The target is a mean nearest-neighbour distance of 1.966 Å for SiO2 (rutile), within 0.009 Å, and the variable to adjust is the share of Si replaced by Ti. Each run was a calculation with PBE in VASP. For this part of the report, the only settings that could be modelled were 0, 25, 50, 75 and 100 %.

The first run, at 25 %, gives 1.798 Å. The value is below the target, but with only one result the direction is unclear, so I tried 75 % next, which gives 1.870 Å. The last step went the right way but not far enough, so the next run was further on, at 100 %. It gives 1.960 Å. The result is within the tolerance of the target, so the search finished after three runs.